We want a crystal with a band gap of 4.74 eV, to within 0.10 eV, from a list of 10 crystals of space group C2. The calculations, with HSE06@PBE in GPAW 26.7.0, go one candidate at a time. Before these calculations, each structure was relaxed with another method, PBEsol. We already know the mean atomic mass of all candidates. The table lists it.

\begin{tabular}{lr}
\hline
candidate & mean atomic mass (u) \\
\hline
KInP2S7 & 40.0 \\
Li6HS2I & 23.4 \\
MgHgAs2O7 & 44.2 \\
SiGe3O8 & 31.2 \\
Ga3In2N5 & 50.9 \\
SiSnS4 & 45.8 \\
MgZnAs2O7 & 32.0 \\
MgCdAs2O7 & 36.2 \\
SiO2 & 20.0 \\
Li2Ta2SiGeO10 & 39.8 \\
\hline
\end{tabular}

For crystals of space group C2, earlier results suggest a useful rule: where the mean atomic mass is higher, the band gap is mostly smaller. This helps decide which candidate to try. Starting with SiO2, we find a band gap of 7.49 eV. To bring the value down toward the target, we take MgCdAs2O7, with a higher mean atomic mass of 36.2 u. Its result is 4.06 eV. Following a straight line through the latest pair of results gives a mean atomic mass of about 33.0 u. At 32.0 u, MgZnAs2O7 is the closest candidate left, and it gives 4.50 eV. A straight line through the last two results puts the target at a mean atomic mass of about 29.7 u. Of the candidates left, SiGe3O8 comes nearest (31.2 u), and it gives 5.70 eV. No crystal turns up at the end of this search. What the calculations have shown, combined with the rule used to pick candidates, is that the right mean atomic mass should fall between 31.2 u and 32.0 u. None of the candidates still untested has a value in that interval. Among the four runs carried out, MgZnAs2O7 came nearest, at 4.50 eV.